Calculations with Quantum ESPRESSO, using PBEsol, are employed to determine the biaxial strain in the (001) plane at which the Fermi velocity of VW (Cmmm) equals 5.265 ×10⁵ m/s to within 0.010 ×10⁵ m/s. Calculations are, however, available only at -2, -1, 0, +1 and +2 %, so the answer must be drawn from these settings alone.

We begin at 0 %, which gives 5.114 ×10⁵ m/s. The result lies below the target, but one run cannot indicate the direction to move. A second run at -2 % gives 5.263 ×10⁵ m/s. The result lies within the tolerance, so no further runs are needed.